### The biaxial strain in the (001) plane at which AlGa4As5 (I-4) reaches a target minimum direct gap

The question is which biaxial strain in the (001) plane gives AlGa4As5 (I-4) a minimum direct gap of 0.63 eV, within 0.01 eV. It is answered by calculations with PBEsol, carried out in GPAW 26.7.0. Calculations are available only at the following settings: 0, +0.5, +1 and +1.5 %.

The first setting tried is +1 %, and the value there is 0.55 eV. Too low so far. To find out which way to move, a second run is made at +0.5 %, and it yields 0.62 eV. This value is acceptable, being within the tolerance, and the search concludes with two runs in all.